## Matching a target change in volume per atom across indium-doped crystals

Which of 12 indium-doped crystals has a change in volume per atom of -0.42 %, within 0.09 %? We calculate the change in volume per atom one candidate at a time with LDA in the unnamed code. The table below lists the distance to the site's neighbours of each candidate from earlier calculations.

| candidate | crystal structure | defect | mean distance to neighbours (Å) |
|---|---|---|---|
| Si3Ge3Sn2C2 | R3m | In-doped, cell of 30 atoms | 2.27 |
| Pt2SiGe | Pmc2_1 | In-doped, cell of 32 atoms | 2.73 |
| Ti2Ga | P6_3/mmc | In-doped, cell of 36 atoms | 2.82 |
| MgSc4Al2Cd | R-3m | In-doped, cell of 32 atoms | 2.95 |
| Ti2Ag | I4/mmm | In-doped, cell of 27 atoms | 2.89 |
| CdPbTe2 | R-3m | In-doped, cell of 28 atoms | 3.08 |
| Zr2HfTiO8 | I-4 | In-doped, cell of 48 atoms | 2.07 |
| Si3Ge3N8 | Imm2 | In-doped, cell of 28 atoms | 2.02 |
| CaF2 | fluorite | In-doped, cell of 24 atoms | 2.36 |
| BaSrNb2O6 | Fm-3m | In-doped, cell of 30 atoms | 2.09 |
| VZn3 | Cu3Au type | In-doped, cell of 32 atoms | 2.70 |
| AlAgTe2 | I-42d | In-doped, cell of 40 atoms | 2.77 |

Earlier results for indium-doped crystals show that those with a larger distance to the site's neighbours mostly have a smaller change in volume per atom. We use this to guide the choice.

For In-doped Si3Ge3N8, the first candidate, we get 3.50 %. Since the value is too high, we try In-doped CdPbTe2, which has a larger distance to the site's neighbours (3.08 Å). It gives -1.06 %. Fitting a straight line to the last two results gives about 2.93 Å for the distance to the site's neighbours. The closest candidate left is In-doped MgSc4Al2Cd (2.95 Å), which yields -0.03 %. After three runs, no remaining candidate has a distance to the site's neighbours between 2.95 Å and 3.08 Å, which is where the results and the search rule put the wanted crystal. The closest result comes from In-doped MgSc4Al2Cd, with -0.03 %.